ThGeO4 (I4_1/amd): strain along [100] under uniaxial stress required for a given band gap

This search determined the strain along [100] under uniaxial stress at which the band gap of ThGeO4 (I4_1/amd) equalled 4.711 eV within 0.009 eV, using r2SCAN in the unnamed plane-wave code. At no setting other than -3, -2, -1 and 0 % was a run possible.

The search began at -2 %, where the calculation gave 4.591 eV. The value lay below the target. Since a single run gave no direction, a second was made at 0 %, giving 4.705 eV. The result lay within the tolerance around the target of 4.711 eV, so no further run was made.